I wanted to find the share of Zn replaced by Cu at which ZnS (zinc blende) had a volume per atom of 19.291 Å³, to within 0.100 Å³, and ran PBEsol calculations in VASP to find it. I was limited to runs at 0, 25, 50, 75 and 100 %, so no intermediate settings were tried.

Starting at 50 %, I got 18.019 Å³. The result fell short of the target, and I did not yet know which way to go, so I ran 75 % next to find out. It gave 17.453 Å³. The step had been in the wrong direction, so I turned around and ran 0 % on the other side. That gave 19.257 Å³. With that run inside the tolerance, the search was complete after three runs.